To find which of 11 crystals of space group Im-3m reached a Young's modulus of 45 GPa, within 10 GPa, candidates were calculated singly with MACE-MPA-0 in MACE. Below are the candidates together with their mean nearest-neighbour distance, as found in earlier calculations.

\begin{tabular}{lr}
\hline
candidate & mean nearest-neighbour distance (Å) \\
\hline
V7Ru & 2.598 \\
Nb7W & 2.855 \\
Ca12Si3SnO4 & 2.593 \\
MoTe3O12 & 1.910 \\
TaW7 & 2.765 \\
Hf4Ni7Ge6 & 2.532 \\
Cs4GePb3Br12 & 3.174 \\
AgSe3 & 2.796 \\
ZnNi12Ge3 & 2.521 \\
TaNb3Rh12 & 2.764 \\
Ti3NbAl12 & 2.797 \\
\hline
\end{tabular}

Earlier results for crystals of space group Im-3m showed that those with a larger mean nearest-neighbour distance mostly had a lower Young's modulus, and this guided the choice.

The calculation for Hf4Ni7Ge6, the first candidate, gave 205 GPa.

Too high, and the search moved to a larger mean nearest-neighbour distance, choosing Nb7W (2.855 Å), which gave 69 GPa.

The value was too high, pointing to a larger mean nearest-neighbour distance. The next candidate, Cs4GePb3Br12 with 3.174 Å, gave 23 GPa.

Here the trail went cold. The wanted crystal, going by the results and the rule that had shaped the search, needed a mean nearest-neighbour distance between 2.855 Å and 3.174 Å. Every candidate still waiting to be tried fell outside those bounds. Of all the crystals computed, Cs4GePb3Br12's value of 23 GPa had been the closest.